For Zn6CdO7 (Imm2), which biaxial strain in the (010) plane brings the mean nearest-neighbour distance to 1.995 Å, within 0.001 Å? We calculate it with PBEsol, using VASP 6.6.1. Only 0, +0.8, +1.6 and +2.4 % are possible settings for a run here.

We start at 0 % and get 1.987 Å. The current value is too low, and stretching a crystal usually moves its atoms apart. So the next run uses +0.8 %. The result is 1.991 Å.

Fit a straight line to the last two results and the target lands at roughly +1.60 %. At +1.6 %, the nearest setting, we get 1.995 Å. This is close enough to 1.995 Å, within the tolerance. The search ends after three runs.